A target surface energy among films that contain calcium

This entry looks for a surface energy of 0.22 J/m², to within 0.04 J/m², among 14 films that contain calcium, calculating one candidate at a time with SevenNet-0 in SevenNet 0.13.0. Mean nearest-neighbour distances for each candidate, from earlier calculations:

| candidate | crystal structure | film | mean nearest-neighbour distance (Å) |
|---|---|---|---|
| SrCaCdPt2(010) | Imm2 | 5.8 Å | 2.7552 |
| Ca2CuO3(100) | Immm | 4.8 Å | 2.0136 |
| Ca4Bi2O(100) | I4/mmm | 11.7 Å | 2.7059 |
| CaTiBePb2(100) | P4/nmm | 6.7 Å | 2.6563 |
| SrCa4O5(010) | C2/m | 6.8 Å | 2.2500 |
| SrCaTeS(11-20) | R3m | 6.6 Å | 2.9093 |
| CaI2(001) | Pnnm | 11.4 Å | 3.0795 |
| CaSe(001) | rock salt | 8.8 Å | 2.9395 |
| CaSnO3(10-11) | R-3 | 18.2 Å | 2.1049 |
| KCaCO3F(11-20) | P-6m2 | 12.9 Å | 1.7844 |
| CaMnSi(100) | P4/nmm | 5.9 Å | 2.5332 |
| CaO(001) | rock salt | 7.2 Å | 2.3783 |
| CaZrO3(100) | Pnma | 11.6 Å | 2.1087 |
| CaBe2Ge2(100) | P4/nmm | 4.0 Å | 2.4691 |

Guiding the choice: in earlier results for films that contain calcium, those with a larger mean nearest-neighbour distance mostly had a lower surface energy.

1. CaTiBePb2(100) is calculated first and gives 0.55 J/m².
2. The result lies above the target, so the search moves to a larger mean nearest-neighbour distance. CaSe(001), at 2.9395 Å, gives 0.32 J/m².
3. The two most recent results, joined by a straight line, point to a mean nearest-neighbour distance of roughly 3.0626 Å. CaI2(001), with 3.0795 Å, is the nearest remaining candidate, and its calculation gave 0.23 J/m².

That matches the target within tolerance, and the search ends with this crystal.